The task is to find, among 12 crystals of space group P4/mmm that contain sulfur, a crystal with a shear modulus of 21.6 GPa, within 0.7 GPa. We calculate the shear modulus for one candidate after another, with SevenNet-l3i5 in SevenNet. From earlier calculations, the volume per atom of each candidate is already known. The values are listed below.

\begin{tabular}{lr}
\hline
candidate & volume per atom (Å³) \\
\hline
LaFeSO2 & 14.76 \\
Pt2SeS & 17.61 \\
Hg4Te2SeS & 26.44 \\
Sn2SeS & 26.34 \\
Ca2ZnCdS4 & 21.35 \\
Mg2ZnCdS4 & 18.56 \\
CdPbSeS & 25.64 \\
K2TaNbS6 & 23.09 \\
Sn2TeS & 28.82 \\
Mg4Te2SeS & 23.22 \\
Cd2TeS & 24.99 \\
NbSF2 & 20.39 \\
\hline
\end{tabular}

To choose among the candidates, we use a trend seen in earlier results for crystals of space group P4/mmm that contain sulfur: those with a larger volume per atom mostly show a lower shear modulus.

The first candidate is CdPbSeS, and its shear modulus comes out as 26.5 GPa.

The result is above the target. We therefore choose a candidate with a larger volume per atom, namely Sn2TeS at 28.82 Å³, and obtain 20.7 GPa.

The result is below the target. We therefore choose a candidate with a smaller volume per atom, namely Hg4Te2SeS at 26.44 Å³, and obtain 13.7 GPa.

With Hg4Te2SeS, the value moved away from the target rather than towards it. The volume per atom alone does not settle the question, so the search continues. We are below the target, and a crystal with a smaller volume per atom comes next: Sn2SeS, at 26.34 Å³. Its result is 22.1 GPa.

This is close enough to the target, so we have found the crystal in question.